Which of 13 crystals that contain tin has a longitudinal speed of sound of 4.72 km/s, within 0.10 km/s? We compute the longitudinal speed of sound one candidate at a time with PET-OMat-S in UPET 0.3.1.

From earlier calculations, the candidates have the following volumes per atom:

<table>
<tr><th>candidate</th><th>structure</th><th>volume per atom (Å³)</th></tr>
<tr><td>CuAgSnBi</td><td>P3m1</td><td>23.153</td></tr>
<tr><td>Hf3Sn3N8</td><td>R3</td><td>15.639</td></tr>
<tr><td>SnPb4Se5</td><td>I4/mmm</td><td>29.607</td></tr>
<tr><td>Na2FeSnS4</td><td>I-42m</td><td>25.340</td></tr>
<tr><td>Sn4Te3Se</td><td>P4/mmm</td><td>31.659</td></tr>
<tr><td>SnO2</td><td>Pbcn</td><td>12.372</td></tr>
<tr><td>NiAg2Sn</td><td>P3m1</td><td>18.073</td></tr>
<tr><td>Si9Sn</td><td>R3m</td><td>21.734</td></tr>
<tr><td>MgSnN2</td><td>P3m1</td><td>14.456</td></tr>
<tr><td>In2CdSnAs2P2</td><td>Fmm2</td><td>27.936</td></tr>
<tr><td>TiSnSe2S2</td><td>Cm</td><td>24.110</td></tr>
<tr><td>Cs2SnPbCl6</td><td>P4/mmm</td><td>36.784</td></tr>
<tr><td>InSnBi</td><td>I4mm</td><td>29.507</td></tr>
</table>

The choice is guided by earlier results for crystals that contain tin: where the volume per atom is larger, the longitudinal speed of sound is mostly lower.

First up is TiSnSe2S2: 3.68 km/s.

Below the target, hence NiAg2Sn next, whose volume per atom of 18.073 Å³ is smaller. Result: 3.31 km/s.

The result for NiAg2Sn went against the expected trend, so factors besides the volume per atom matter. The search goes on. Since the value is too low, we pick SnO2 with its smaller volume per atom (12.372 Å³) and obtain 6.32 km/s.

A linear estimate from the last two results points to a volume per atom near 15.402 Å³, so we take Hf3Sn3N8 (15.639 Å³), the nearest remaining, and get 4.79 km/s.

That matches 4.72 km/s within tolerance, and this crystal is the one looked for, found after four runs.